### Effective hole mass among crystals of space group Cm that contain selenium

This entry searches 12 crystals of space group Cm that contain selenium for an effective hole mass of 0.17 mₑ, allowing a deviation of 0.02 mₑ. Each candidate is calculated separately with r2SCAN in VASP. Before these calculations, the structures were relaxed with a different method, PBE+D3(BJ). The table below gives, for each candidate, the minimum direct gap obtained in earlier calculations.

```
candidate     minimum direct gap (eV)
WMoSeS3                         1.650
Hf5Se4S6                        0.949
Hf3Se2S4                        1.085
In6Te3Se2S                      0.412
Sn3Se4S2                        0.957
HfPtSe3S                        1.136
AlGaIn4Se3S3                    1.742
W3MoSe2S6                       1.508
WMoSe2S2                        1.519
In2TeSe                         0.582
Zr2Hf2Se3S5                     0.743
Mo4SeS7                         1.527
```

For crystals of space group Cm that contain selenium, previous results indicate that the effective hole mass is mostly larger where the minimum direct gap is larger. The choice of the next candidate is based on this trend.

The first calculation concerns W3MoSe2S6, and the result is 0.68 mₑ. Since the value is too high, In2TeSe is calculated next, its minimum direct gap (0.582 eV) being smaller. The result is 0.18 mₑ. This crystal therefore meets the requirement, and the search ends.